## Finding the biaxial strain in the (0001) plane at which Si3Ge3N8 (P-6) reaches a target band gap

The question is at which biaxial strain in the (0001) plane the band gap of Si3Ge3N8 (P-6) reaches 3.201 eV, within 0.030 eV. This can be answered with calculations using PBEsol in VASP. Of all the settings one might want, only -2, -1, 0, +1 and +2 % can actually be computed.

Starting at 0 %, the calculation gives 2.990 eV. Since the result is too low and a single run cannot tell the direction, I checked -2 % as well. The result there is 3.221 eV. This result is close enough to 3.201 eV, and the search ends after two runs. Interpolated between the calculated points, the setting for exactly 3.201 eV is roughly -1.83 %.